### Band gap across crystals that contain arsenic: searching for a target value

We have 10 crystals that contain arsenic and want the one whose band gap is 0.490 eV, give or take 0.030 eV. Each candidate is calculated separately with optB86b-vdW in VASP 6.6.1. Before these calculations, the structures had been relaxed with a different method, r2SCAN.

The table below gives the known mean atomic mass of each candidate.

\begin{tabular}{lrr}
\hline
candidate & structure & mean atomic mass (u) \\
\hline
Ga3Sb2As & P3m1 & 88 \\
Ga6AsN5 & Cm & 47 \\
In3SbAsP & Imm2 & 95 \\
Ga3AlAs4 & I-42m & 67 \\
AlIn2As2P & Imm2 & 73 \\
Al2BAsP2 & I-4m2 & 34 \\
ZnSnAs2 & I-42d & 83 \\
AlGa2SbAs2 & Imm2 & 73 \\
Ga3AlAs4 & R3m & 67 \\
In6Sb2AsP3 & P3m1 & 92 \\
\hline
\end{tabular}

For crystals that contain arsenic, previous results suggest that the mean atomic mass and the band gap tend to move in opposite directions. So a candidate with a higher mean atomic mass is likely to have a smaller band gap.

Starting with Ga3AlAs4 (I-42m), the result is 0.774 eV.

We are above the target, so I chose ZnSnAs2, which has a higher mean atomic mass (83 u). The calculation gives 0.000 eV.

We are below the target, so I chose AlIn2As2P, which has a lower mean atomic mass (73 u). The calculation gives 0.501 eV.

So this crystal is the one, found after three runs.